I searched 13 crystals with the wurtzite structure for a mean nearest-neighbour distance of 2.1869 Å, allowing 0.0300 Å. The calculations were made with PBEsol+D3 in SIESTA, one candidate after another. For all candidates the mean atomic mass was already available, as follows:

```
candidate  mean atomic mass (u)
AgI                      117.39
HgTe                     164.09
MgS                       28.18
ZnS                       48.72
GaN                       41.87
AlN                       20.49
GaSb                      95.74
CdTe                     120.00
InAs                      94.87
GaAs                      72.32
MgTe                      75.95
BeTe                      68.31
CdS                       72.23
```

In earlier results for crystals with the wurtzite structure, the mean atomic masses and mean nearest-neighbour distances mostly rise together, a higher mean atomic mass going with a larger mean nearest-neighbour distance. I used this when choosing among the candidates.

I began with CdTe, whose mean nearest-neighbour distance came out as 2.7870 Å.

Since this exceeds the target, I turned to a crystal with a lower mean atomic mass, namely GaN (41.87 u), and obtained 1.9453 Å.

A straight line through the last two results puts the target at a mean atomic mass of about 64.30 u. Of the candidates left, BeTe comes nearest, at 68.31 u, and it gave 2.4064 Å.

The last two results, taken on a straight line, point to a mean atomic mass of about 55.72 u. With 48.72 u, ZnS comes nearest of the remaining candidates, and its result was 2.2993 Å.

I regret that the search ended without finding a crystal that meets the requirement. By the rule that guided it and by the results obtained, the mean atomic mass of the wanted crystal should fall between 41.87 u and 48.72 u. No untried candidate lies in that interval. Of all the crystals computed, ZnS came closest, with 2.2993 Å.